**Which of the crystals of two elements has the wanted minimum direct gap**

Among 11 crystals of two elements, which one has a minimum direct gap of 0.5 eV (within 0.1 eV)? We compute candidates singly with LDA in PySCF. A relaxation with r2SCAN provides the crystal structures used here.

We start from the known mean atomic mass of all candidates:

```json
[
  {"candidate": "BaO2 (Pnma)", "mean atomic mass (u)": 56},
  {"candidate": "MgSe (rock salt)", "mean atomic mass (u)": 52},
  {"candidate": "BaO2 (I4/mmm)", "mean atomic mass (u)": 56},
  {"candidate": "AgBr (zinc blende)", "mean atomic mass (u)": 94},
  {"candidate": "Li2Se (antifluorite)", "mean atomic mass (u)": 31},
  {"candidate": "Si3Ge5 (P3m1)", "mean atomic mass (u)": 56},
  {"candidate": "SiC (P6_3mc)", "mean atomic mass (u)": 20},
  {"candidate": "SiC (P3m1)", "mean atomic mass (u)": 20},
  {"candidate": "GeO2 (I-42d)", "mean atomic mass (u)": 35},
  {"candidate": "ZnS (P6_3mc)", "mean atomic mass (u)": 49},
  {"candidate": "InI (Cmcm)", "mean atomic mass (u)": 121}
]
```

We let earlier results guide the choice: for crystals of two elements, the minimum direct gap is mostly smaller where the mean atomic mass is higher.

1. A first calculation for SiC (P3m1) yields 3.1 eV.
2. That is too high, so we take a crystal with a higher mean atomic mass: AgBr, with 94 u. It gives 0.5 eV.

With this the target 0.5 eV is reached, and this crystal is our answer. The search uses two runs.